## Finding the strain along [100] under uniaxial stress at which Si3Ge (C2/m) reaches a set transverse strain

This search looks for the strain along [100] under uniaxial stress that gives Si3Ge (C2/m) a transverse strain of 0.37 %, within 0.04 %. All runs use GFN1-xTB in tblite. The available settings are -1.5, -0.75, +0.75 and +1.5 %. No others can be run.

The first run is at +1.5 %. It gives -0.35 %. The value so far is too low. It is known that a crystal that is stretched in one direction usually shrinks across it. So the next setting is +0.75 %. It gives -0.18 %. Drawing a straight line through the two latest runs points to about -1.68 %. So the next run is at -1.5 %, which gives 0.37 %. The target was 0.37 %. This result is within the tolerance. No further runs are needed.